Finding a crystal with a target density of states near the Fermi level among films with (101) faces that contain tin

This search runs through 10 films with (101) faces that contain tin, one r2SCAN calculation in the unnamed plane-wave code at a time, until a density of states near the Fermi level of 0.52 states/eV per atom, within 0.01 states/eV per atom, turns up.

From earlier calculations, the mean nearest-neighbour distance of each candidate is known. The values are as follows.

| candidate | crystal structure | film | mean nearest-neighbour distance (Å) |
|---|---|---|---|
| Co2Sn3Bi(101) | – | 8 Å, Bi at the surface | 2.6016 |
| CoCuSn4(101) | P4/mmm | 3.6 Å | 2.6929 |
| NiPdSn4(101) | P4/mmm | 11.0 Å | 2.6776 |
| CoSn2(101) | I4/mcm | 4.1 Å | 2.6004 |
| Ti5Sn2Sb8(101) | – | 11 Å, Sn at the surface | 2.7877 |
| TaSn2(101) | I4/mcm | 10.8 Å | 2.8146 |
| ScCo2Sn3(101) | – | 8 Å, Sc at the surface | 2.5583 |
| Nb4Sn3(101) | I4/mmm | 7.0 Å | 2.7576 |
| Co2SiSn3(101) | – | 8 Å, Si at the surface | 2.4600 |
| NiIrSn4(101) | P4/mmm | 10.9 Å | 2.6832 |

Among films with (101) faces that contain tin, a larger mean nearest-neighbour distance mostly goes with a lower density of states near the Fermi level, according to earlier results. The search uses this to pick its next candidate.

We begin with CoCuSn4(101), which gives 0.62 states/eV per atom. Too high. We turn to Nb4Sn3(101), whose mean nearest-neighbour distance is larger at 2.7576 Å, and obtain 0.62 states/eV per atom. To bring the value down, we try TaSn2(101), with a mean nearest-neighbour distance of 2.8146 Å, which is larger. It returns 0.52 states/eV per atom. With that, the search finds its crystal and ends.